**Exercise: searching crystals that contain selenium for a wanted band gap**

Exercise: which of 9 crystals that contain selenium has a band gap of 0.749 eV, within 0.050 eV? The band gap is calculated with r2SCAN+D3(BJ) in VASP 6.6.1, one candidate at a time. The crystal structures were relaxed beforehand with PBE+D3(BJ). The mean atomic mass of each candidate is already known. It is listed below.

```
candidate    structure  mean atomic mass (u)
Al3In3Se4S2         Cm                 67.12
Ga3In3Se4S2         Cm                 77.80
Ga2TeSe           P3m1                 86.50
Sb2SeS2           Pnma                 77.32
Ga3InSe3S         P3m1                 74.12
Ga3InTe2Se2       P3m1                 92.14
ZnPbTeSe          Pmm2                119.79
As2Te2Se          C2/m                 96.80
GeSnSeS3          P3m1                 61.08
```

What do earlier results tell us? For crystals that contain selenium, the band gap is mostly smaller when the mean atomic mass is higher. We pick candidates with this in mind. We start with As2Te2Se. The result is 0.000 eV. The value is below the target. The next candidate should have a lower mean atomic mass. We take Sb2SeS2, whose mean atomic mass is 77.32 u. The result is 1.134 eV. A straight line through the last two results puts the target at a mean atomic mass of about 83.93 u. Of the crystals left, Ga2TeSe comes nearest, with 86.50 u. It gives 0.716 eV. The search ends here, since this crystal is the one we looked for.